## Screening crystals of space group R3m for a target transverse speed of sound

The candidates are 14 crystals of space group R3m. The goal is a transverse speed of sound of 4.8 km/s, within 0.1 km/s. Each candidate is calculated separately with PET-OMAD-S in UPET 0.3.1.

The table below gives the known volume per atom of each candidate. The values are taken from earlier calculations.

| candidate | volume per atom (Å³) |
|---|---|
| Ga5SbAsP3 | 22.13 |
| ZnInSbTe | 31.50 |
| Al3In2As2P3 | 23.35 |
| SnPbTeSe | 29.73 |
| CuSiAsS | 18.73 |
| ZrVCN | 10.35 |
| Pb4TeSeS2 | 28.20 |
| Al3In2As5 | 24.95 |
| B5SbAs2P2 | 13.58 |
| Ca4In4Sb3As | 29.48 |
| GaIn4As5 | 27.19 |
| AlIn4Sb2As3 | 29.61 |
| MgCdS2 | 23.63 |
| Zn7CdTe8 | 28.74 |

Earlier results for crystals of space group R3m show that those with a larger volume per atom mostly have a lower transverse speed of sound. This guides the choice of candidates.

Al3In2As2P3 is calculated first. It gives 2.9 km/s. The target is higher than this result. The next choice is ZrVCN, whose volume per atom is smaller, at 10.35 Å³. It gives 4.8 km/s. The target of 4.8 km/s is met by this crystal. The search stops after two runs.